# Searching silicon vacancies for a given defect formation energy

A crystal is sought among 14 silicon vacancies whose defect formation energy lies within 0.500 eV of 5.464 eV. The candidates are calculated in turn with PBEsol, run in Quantum ESPRESSO.

Earlier calculations have already determined the outward shift of the neighbours of each candidate. These values are listed here.

```
candidate	crystal structure	defect	mean outward shift of neighbours (Å)
W2Mo2Si7Ge	Pm	Si vacancy (site 7 of 7), cell of 23 atoms	-0.02
HfSiO4	Cmmm	Si vacancy, cell of 23 atoms	0.32
ZrTiSi4	F222	Si vacancy (next to 9 Si, 3 Ti and 2 Zr), cell of 35 atoms	-0.09
Si	I4_1/amd	Si vacancy, cell of 31 atoms	0.03
LaIrSi3	I4mm	Si vacancy (4-fold site), cell of 24 atoms	0.03
Cr6InSi	Pm-3	Si vacancy, cell of 31 atoms	-0.07
CaSi2	R-3m	Si vacancy (site 1 of 2), cell of 23 atoms	-0.43
SiC	P6_3mc	Si vacancy (site 1 of 2), cell of 31 atoms	0.25
Si5C	I-4m2	Si vacancy (site 1 of 3), cell of 29 atoms	-0.36
ZrSi2	Cmcm	Si vacancy (next to 4 Si and 4 Zr), cell of 29 atoms	0.00
TiSiO4	Cmmm	Si vacancy, cell of 23 atoms	0.23
Ta5Si3	I4/mcm	Si vacancy (10-fold site), cell of 31 atoms	-0.02
NbReSi	P-62m	Si vacancy (6-fold site), cell of 26 atoms	-0.09
NbSi2C3	P3m1	Si vacancy (site 2 of 2), cell of 23 atoms	0.18
```

Earlier results for silicon vacancies show that those with a larger outward shift of the neighbours mostly have a higher defect formation energy. This guides the choice of candidates. We start with the Si vacancy in W2Mo2Si7Ge, which gives 3.168 eV. Since the value falls short of the target, we turn to a crystal with a larger outward shift of the neighbours, the Si vacancy in LaIrSi3 (0.03 Å). Its result is 2.468 eV. With the Si vacancy in LaIrSi3, the value went in the wrong direction. The outward shift of the neighbours evidently does not decide the result on its own, and the search goes on. A candidate with a larger outward shift of the neighbours should bring the value up. The next one is the Si vacancy in NbSi2C3, whose outward shift of the neighbours is 0.18 Å, and it gives 5.309 eV. This matches the target of 5.464 eV within the tolerance. The crystal sought has been found.